**A target band gap sought across crystals that contain iodine**

This entry documents a search among 11 crystals that contain iodine for a band gap of 2.14 eV (tolerance 0.06 eV), evaluating candidates individually with PBE in the unnamed plane-wave code. Earlier calculations give the following values of formation energy for the candidates.

```
candidate            formation energy (eV/atom)
SrHgPI (Pmm2)                             -0.76
K3MoI6 (Fm-3m)                            -0.99
LaPd3I2N2 (Cc)                            -0.21
Cs2GaCuI6 (Fm-3m)                         -0.89
Hf2Ge2PI (P4mm)                           -0.53
Rb2SnPbI6 (P4/mmm)                        -1.03
In2Ag2IBr2Cl (P4mm)                       -0.52
CuAg3I4 (R-3m)                            -0.20
Rb2HfI5Cl (I4mm)                          -1.45
Rb2Cd2I3Cl3 (P-4m2)                       -1.21
Pt8PI (P-4)                                0.09
```

The search draws on a tendency seen in earlier results for crystals that contain iodine, where those with a higher formation energy mostly have a smaller band gap.

For Hf2Ge2PI, the first crystal calculated, the band gap is 0.00 eV.

This result is too low. A crystal with a lower formation energy is therefore next. This is Rb2HfI5Cl, with a formation energy of -1.45 eV/atom. It gives 2.11 eV.

This crystal is the one that was sought, and the search ends here.